We have 11 crystals that contain nitrogen and want the one whose band gap is 3.3 eV, within 0.2 eV. Each candidate gets its own PBE+D3 calculation in CP2K, one after another. All crystal structures had been relaxed with PBEsol before these calculations were run. Here is the mean atomic mass for each candidate, known before we start:

| candidate | mean atomic mass (u) |
|---|---|
| Si2GeN4 (P2_1/m) | 26 |
| Ge2SiN4 (P2_1/m) | 33 |
| Al5GaN6 (P31m) | 24 |
| ZnSnN2 (P-6m2) | 53 |
| Al2GaN3 (Cmc2_1) | 28 |
| Ge3N4 (P6_3/m) | 39 |
| GaInSbN (Pmn2_1) | 80 |
| AlGa2N3 (Cmc2_1) | 35 |
| MgSiN2 (Pna2_1) | 20 |
| In2PN (P3m1) | 69 |
| Ga2InN3 (C222) | 49 |

So, going by earlier results for crystals that contain nitrogen, a higher mean atomic mass mostly means a smaller band gap, and that is how the candidate is chosen. Beginning with ZnSnN2, we get a band gap of 0.0 eV. Since that is too low, MgSiN2, with a lower mean atomic mass of 20 u, is next. Result: 4.1 eV. A straight line through the last two results puts the target at a mean atomic mass of about 26 u. Among the candidates left, Si2GeN4 comes nearest with 26 u, and it gives 3.6 eV. The linear estimate from the last two results is a mean atomic mass of about 30 u. Of those left, Al2GaN3 is nearest, with 28 u, and it comes out at 3.4 eV. So this is the crystal we were looking for.